Here I determine, with rigid-ion Morse calculations in LAMMPS, the biaxial strain in the (001) plane at which SrSnO3 (P4/mbm) has a volume per atom of 13.013 Å³ within 0.020 Å³. I could only run the calculations at -2.25, -1.5, -0.75 and 0 %.

My first run is at 0 % and yields 13.386 Å³. So far the result is too high, and stretching a crystal usually gives it more volume. I therefore tried −1.5 % next and got 13.126 Å³. A linear estimate from the last two runs puts the target near −2.15 %, so I run at −2.25 %, the closest available setting. It gives 13.001 Å³. This is within the tolerance, so I stopped after three runs.